### Finding the share of Na replaced by Li that gives NaH (rock salt) a target volume per atom

This workflow looks for the share of Na replaced by Li that brings the volume per atom of NaH (rock salt) to 12.3 Å³, with a tolerance of 0.3 Å³. The calculations use PBEsol in GPAW 26.7.0. Runs are available only at the following settings: 0, 25, 50, 75 and 100 %.

Starting at 0 %, the calculation returns 13.6 Å³.

The first run used the setting at one end of the available range, and its result was too high. Only settings on one side of it remain, so the next run uses 25 %, which gives 12.4 Å³. This result is within the tolerance, so the search ends here.